Biaxial strain in the (110) plane and the volume per atom of Sr2VO4 (I4/mmm)

The biaxial strain in the (110) plane is sought at which the volume per atom of Sr2VO4 (I4/mmm) comes to 12.963 Å³, to within 0.030 Å³. Runs use PBEsol with Quantum ESPRESSO. The entries for this crystal cover -1.5, -0.75, 0, +0.75 and +1.5 % and no other settings.

First run: 0 %, giving 12.820 Å³. So far the value is too low. It is known that stretching a crystal usually gives it more volume. Accordingly +1.5 % is tried next and yields 13.084 Å³.

A linear estimate through the last two points gives about +0.81 %, so the next run is at +0.75 %. It yields 12.950 Å³. This is within the tolerance of the target, and the search ends after three runs.